**Searching among crystals of space group I4/m for a given density of states near the Fermi level**

We search 11 crystals of space group I4/m for a density of states near the Fermi level of 0.52 states/eV per atom, allowing a deviation of 0.02 states/eV per atom. The calculations, one candidate at a time, use r2SCAN in VASP. Earlier calculations already give the mean nearest-neighbour distance for each candidate, as listed in the following table.

| candidate | mean nearest-neighbour distance (Å) |
|---|---|
| Ca2NbSnO6 | 2.1124 |
| Ti5Se4 | 2.6029 |
| TiRuPb2O6 | 2.1104 |
| TiAu4 | 2.8114 |
| Au4W | 2.8306 |
| Sr2CuWO6 | 2.0712 |
| Ba2NbSnO6 | 2.1834 |
| Zr4CrN5 | 2.2136 |
| Ti5Te4 | 2.7961 |
| ZrHf4N5 | 2.2387 |
| Sr2NbSnO6 | 2.1389 |

Since earlier results for crystals of space group I4/m show that those with a larger mean nearest-neighbour distance mostly have a higher density of states near the Fermi level, we let the mean nearest-neighbour distance guide our choice. Our first choice is TiRuPb2O6. Its density of states near the Fermi level is 0.24 states/eV per atom. The result lies below the target. Following the rule of thumb, we pick a crystal whose mean nearest-neighbour distance is larger, namely Ti5Se4 (2.6029 Å), and obtain 0.71 states/eV per atom. Since we are above the target, the next candidate should have a smaller mean nearest-neighbour distance. We choose ZrHf4N5, whose mean nearest-neighbour distance is 2.2387 Å, and get 0.30 states/eV per atom. After three runs, the search ends without a match. Judging by the results so far and the rule that guided the search, the crystal we want should have a mean nearest-neighbour distance between 2.2387 Å and 2.6029 Å, yet none of the untried candidates falls in that range. The closest result was that of Ti5Se4, at 0.71 states/eV per atom.